**Selecting from films that contain boron by electron affinity**

The electron affinity is to be 4.913 eV, within 0.090 eV, for one of 15 films that contain boron. Candidates are calculated singly with PBEsol, using VASP. Before these calculations, the structures were relaxed with PBE. The following table lists the band gap for each candidate, taken from earlier calculations.

| candidate | crystal structure | film | band gap (eV) |
|---|---|---|---|
| In2BSb2P(11-20) | P3m1 | 8.4 Å | 0.29 |
| BAs(110) | zinc blende | 20.4 Å | 0.24 |
| B6As2PN3(10-10) | P31m | 8.9 Å | 0.30 |
| B2PN(11-20) | P3m1 | 8.7 Å | 0.78 |
| LiBC5(010) | Amm2 | 11.5 Å | 0.24 |
| InBP2(11-20) | R3m | 3.7 Å | 1.14 |
| BP(11-20) | R-3m | 9.7 Å | 0.32 |
| Sr2MgB2O6(100) | C2/m | 4.0 Å | 2.67 |
| NbBO4(110) | I4_1/amd | 4.4 Å | 2.38 |
| B2SbAs(11-20) | P3m1 | 3.6 Å | 0.90 |
| Al3B2P5(100) | Imm2 | 7.2 Å | 0.91 |
| AlBPN(11-20) | P3m1 | 7.9 Å | 1.67 |
| BSb(110) | – | 8 Å, Sb at the surface | 0.18 |
| BN(11-20) | wurtzite | 10.2 Å | 3.96 |
| B2Te5(100) | I4/m | 8.0 Å | 0.86 |

Earlier results for films that contain boron show that those with a larger band gap mostly have a smaller electron affinity. This guides the choice.

First, Al3B2P5(100): 4.603 eV. Below target, so the next candidate has a smaller band gap. This is B2PN(11-20), at 0.78 eV, giving 3.966 eV. For B2PN(11-20) the value moved the wrong way, so the band gap is clearly not the only factor. The search carries on. Since the value falls short of the target, we choose a smaller band gap: BAs(110) (0.24 eV), which gives 4.860 eV. This crystal therefore meets the requirement, which ends the search.